**Tuning the volume per atom of Mn3Ga2Co6Si (I4/mmm) by biaxial strain in the (001) plane**

To find the biaxial strain in the (001) plane at which Mn3Ga2Co6Si (I4/mmm) had a volume per atom of 11.554 Å³, within 0.008 Å³, a series of MACE-MPA-0 calculations was run in MACE 0.3.16. Only the settings -1, -0.5, 0, +0.5 and +1 % were available for the runs.

Starting at -0.5 %, the first result was 11.519 Å³.

The result up to this point had been too low. As stretching a crystal usually gives it more volume, 0 % lay on the side that should correct this, and it gave 11.559 Å³.

This met the target within the tolerance, which concluded the search.

Between the runs, an interpolation gave about -0.062 % as the setting for exactly 11.554 Å³.